### Matching a target density in GaAlN2 (P3m1) by varying the biaxial strain in the (0001) plane

Which biaxial strain in the (0001) plane gives GaAlN2 (P3m1) a density of 4.58 g/cm³, within 0.01 g/cm³? To find out, we ran PBEsol calculations in VASP at several settings. We were able to run the calculations at 0, +0.8, +1.6 and +2.4 %, and at no other settings.

Starting at +1.6 %, we obtain 4.63 g/cm³.

Because stretching a crystal usually lowers its density, a result that is too high tells us which side of the range to try next. We therefore choose +2.4 % and obtain 4.58 g/cm³. The search is therefore complete after two runs.